This search looks for the biaxial strain in the (010) plane that brings the density of GeF2 (Pnma) to 3.64 g/cm³, with a tolerance of 0.01 g/cm³, using PBE+D3(BJ) calculations run in VASP. Only the settings -1.5, 0, +1.5 and +3 % were available for the runs.

The initial setting is 0 %, and it gives 3.74 g/cm³. With the value too high, the choice of the next setting follows from the fact that stretching a crystal usually lowers its density. Accordingly, +3 % is tried next, and it yields 3.56 g/cm³.

Based on a linear estimate through the last two runs, the target should lie at about +1.7 %. At +1.5 %, the nearest available setting, the result is 3.65 g/cm³. Since this matches the target of 3.64 g/cm³ within the tolerance, no further runs are needed.